The question for WMo (CsCl type) is which thickness of a film with (110) faces gives a mean nearest-neighbour distance of 2.6823 Å within 0.0060 Å. Runs with PBEsol in GPAW settle it. Runs are possible only at 4.4, 8.9, 13.3 and 17.8 Å, so the answer is limited to these settings.

A first run at 4.4 Å yields 2.5650 Å. Run one was made at the edge of the available settings. Its value was too low, which leaves settings on one side only. Setting 13.3 Å comes next and gives 2.6675 Å. Going further in the same direction, the run at 17.8 Å gives 2.6823 Å. The result is close enough to 2.6823 Å, and no further runs are needed.